Exercise: find the biaxial strain in the (001) plane for which the density of states near the Fermi level of Hf4Ti4Si5 (Cmmm) equals 0.848 states/eV per atom to within 0.009 states/eV per atom. We use WC, as implemented in SIESTA. Before these calculations, all structures had been relaxed with PBE. The calculations are limited to the settings -1.5, 0, +1.5 and +3 %.

We begin at −1.5 %. The result is 0.802 states/eV per atom. A first result below the target at the outermost setting leaves only one direction open. The search therefore turns to +1.5 % and finds 0.904 states/eV per atom. The linear estimate is −0.1 %. Of the available settings, 0 % is nearest. It yields 0.844 states/eV per atom. The value matches the target within the tolerance. The search is complete after three runs.